There are 9 crystals that contain thallium to choose from, and the one wanted has a minimum direct gap of 1.5 eV, to within 0.1 eV. Its minimum direct gap is found by calculations with LDA in VASP, done for one candidate after another. A separate method, PBEsol, was used to relax the crystal structures before these calculations were made.

The table below lists the known mean atomic mass for each of the candidates.

| candidate | structure | mean atomic mass (u) |
|---|---|---|
| VTlO3 | Pbcm | 60.7 |
| TlHClF | Ima2 | 65.0 |
| NbTlO3 | Pbcm | 69.1 |
| CsTiTlF6 | P3m1 | 55.5 |
| Tl2SiF6 | Fm-3m | 61.2 |
| Tl2SiSe3 | P-1 | 112.3 |
| Tl2SnSe3 | P-1 | 127.4 |
| BaTlSiH | P3m1 | 92.7 |
| TaTlO3 | Pbcm | 86.7 |

Earlier results for crystals that contain thallium show that those with a higher mean atomic mass mostly have a lower value of the minimum direct gap. This was used to guide the choice of candidates.

The first calculation is for VTlO3 and gives 2.7 eV. This is too high, so the next candidate has a higher mean atomic mass: TaTlO3, with 86.7 u. It gives 3.1 eV. With TaTlO3, the value moved away from the target instead of closer, which shows that the mean atomic mass does not decide everything. The search therefore continues. Since the result is above the target, a crystal with a higher mean atomic mass is chosen next. This is Tl2SiSe3, whose mean atomic mass is 112.3 u, and it gives 1.5 eV. Since this lies within the tolerance, this crystal is the one being searched for.